The question is which strain along [010] under uniaxial stress brings the maximum zone-centre phonon frequency without LO shift of ZrGeO4 (Cmmm) to 768.56 cm⁻¹, with a tolerance of 2.00 cm⁻¹. It is answered with PBEsol calculations in VASP. No runs can be made at settings other than -1, 0, +1 and +2 %.

The first run, at 0 %, gives 781.04 cm⁻¹. The value is too high. A single run gives no direction, so a second run follows at +2 %, giving 760.92 cm⁻¹. The linear estimate from the last two runs is about +1.2 %. The closest setting that can be run is +1 %, and it gives 769.88 cm⁻¹. This run is within the tolerance. No further settings are tried.